Density of Cd4SeS3 (P3m1) as a function of share of Se replaced by Te

Cd4SeS3 (P3m1): the share of Se replaced by Te that gives a density of 4.935 g/cm³ within 0.006 g/cm³ is sought. Each run uses r2SCAN in VASP 6.6.1. We can compute at 0, 33.3, 66.7 and 100 %, and at no setting in between.

First run at 100 % gives 5.046 g/cm³. Run one sat at the edge of the available settings and came out too high. With one side left to search, 66.7 % is next. Result: 5.012 g/cm³. Moving further in the same direction, to 33.3 %: 4.974 g/cm³. Right direction, not far enough. Next run at 0 %: 4.933 g/cm³. That meets the target of 4.935 g/cm³ within tolerance. Search closed after four runs. An interpolation puts exactly 4.935 g/cm³ at roughly 1.6 %.